## Finding the thickness of a film with (11-20) faces that sets the ionisation energy of HfSiC2 (R3m)

At which thickness of a film with (11-20) faces does the ionisation energy of HfSiC2 (R3m) reach 3.71 eV, within 0.01 eV? Calculations with PBE in Quantum ESPRESSO answer this. The structures come from an earlier relaxation with PBEsol. We can run the calculation at 6.6, 8.2, 9.8 and 11.5 Å only.

First run: 8.2 Å. Result: 3.76 eV. This is above the target. With only one run, the direction is unclear. So we also run at 6.6 Å. The result is 3.79 eV.

The value moved away from the target. We turn around and run at 11.5 Å. It gives 3.58 eV. The results at 8.2 Å and 11.5 Å bracket the target. The next run is at 9.8 Å, which lies in between. It gives 3.71 eV. That is close enough. The search took four runs.